### The volume per atom of SiC (wurtzite) as the pressure is varied

This section finds the pressure that gives SiC (wurtzite) a volume per atom of 10.16 Å³, within 0.01 Å³. All runs used PBEsol as implemented in Quantum ESPRESSO. Only 0, 2, 4 and 6 GPa are available as settings for the runs.

Starting at 0 GPa, we obtain 10.34 Å³. The current result is too high. Because pressure lowers the volume per atom, the search moved to 4 GPa, which gave 10.16 Å³. The result is close enough to 10.16 Å³, so no further runs were needed.